Picking a crystal from crystals that contain thallium by its formation energy

Calculations with PBEsol in Quantum ESPRESSO 7.5, one candidate at a time, are used to find which of 13 crystals that contain thallium has a formation energy of -0.721 eV/atom, allowing 0.020 eV/atom. The following table gives the known mean atomic mass for every candidate.

| candidate | mean atomic mass (u) |
|---|---|
| TlFeNiS2 (I-4m2) | 77 |
| Tl3Cu5O4 (C2) | 83 |
| AlTlP2 (R3m) | 73 |
| Ga2Tl2TeSeS2 (Pma2) | 102 |
| GaTlTeSe (P4mm) | 120 |
| Cs2MnTlCl6 (Fm-3m) | 74 |
| InTlSeS (R3m) | 108 |
| Li2Tl2SnS4 (Ibam) | 74 |
| TlBi (R-3m) | 207 |
| Sc2TlP3 (P-6m2) | 65 |
| TiAlTlAs2 (P-4m2) | 86 |
| BaMg2Tl (Heusler) | 98 |
| InTlCu2Se4 (I-4) | 95 |

For crystals that contain thallium, previous calculations show that those with a higher mean atomic mass usually also have a higher formation energy, and the search makes use of this trend.

First in line is TiAlTlAs2, with a calculated formation energy of -0.203 eV/atom. That is too high, so the next candidate should have a lower mean atomic mass: Sc2TlP3, with 65 u. It gives -0.719 eV/atom. That is within the tolerance, so this crystal is the one the search was looking for, found after two runs.